Crystals that contain iron selected by net spin moment per atom outside the frozen 4f shells

Calculations with PBE in VASP 6.6.1, carried out for one candidate at a time, are used to find which of 13 crystals that contain iron has a net spin moment per atom outside the frozen 4f shells of 1.54 μB within 0.06 μB. Values of volume per atom for the candidates, obtained in earlier calculations, are collected in the table below.

```
candidate            volume per atom (Å³)
DyZn2Fe3 (P6/mmm)                   15.37
Nd3Fe20Ge6 (Fm-3m)                  14.74
SmErTi2Fe22 (Cm)                    13.02
ErFe2Co6As5 (Pmmn)                  13.79
Li2TbFe9 (R-3m)                     13.56
ErFe10Mo2 (Immm)                    13.16
HoGa3Fe2 (Cmcm)                     16.25
Er4Ga6FeNi6 (Im-3m)                 16.56
ErAlIn3Fe (P-1)                     21.47
Er2Ga8Fe (P4/mmm)                   18.03
PrTmFe4Co13 (R3m)                   12.97
DyTmFe8C2 (P6/mmm)                  12.42
DyFe3B (Imma)                       14.24
```

The choice of candidates rests on a trend seen in earlier results for crystals that contain iron, where a larger volume per atom mostly comes with a smaller net spin moment per atom outside the frozen 4f shells.

The initial calculation, for Li2TbFe9, yields 1.47 μB. A result below the target calls for a crystal with a smaller volume per atom. The next candidate, ErFe10Mo2 (13.16 Å³), gives 1.40 μB. Against the expected trend, ErFe10Mo2 gives a result further from the target. The volume per atom is evidently not the only factor, and the search goes on. A result below the target calls for a crystal with a smaller volume per atom. The next candidate, PrTmFe4Co13 (12.97 Å³), gives 1.50 μB. With its result inside the tolerance, this crystal is the one sought, and no further candidates are examined.